# Finding the share of Pt replaced by Pd that gives LiCdPt6 (P4/mmm) the wanted density of states near the Fermi level

Using the unnamed code with PBEsol, I searched for the share of Pt replaced by Pd at which the density of states near the Fermi level of LiCdPt6 (P4/mmm) comes to 0.815 states/eV per atom, within 0.007 states/eV per atom. The runs are limited to the following settings: 0, 25, 58.3, 83.3 and 100 %.

The first calculation, at 25 %, gives 0.754 states/eV per atom. That's too low, and one run doesn't show which way to go, so the next is at 58.3 %. It gives 0.786 states/eV per atom. The last two runs, joined by a straight line, hit the target at roughly 88 %. 83.3 % is the nearest setting I can use, and it gives 0.802 states/eV per atom. Still short of the target in the right direction, so I continued to 100 % and got 0.835 states/eV per atom. Between 83.3 % and 100 % there is no other setting, and the target of 0.815 states/eV per atom sits between their results. Neither is within the tolerance. The nearer one is 83.3 %, giving 0.802 states/eV per atom. Drawing a straight line between the two gives about 90 % for the target.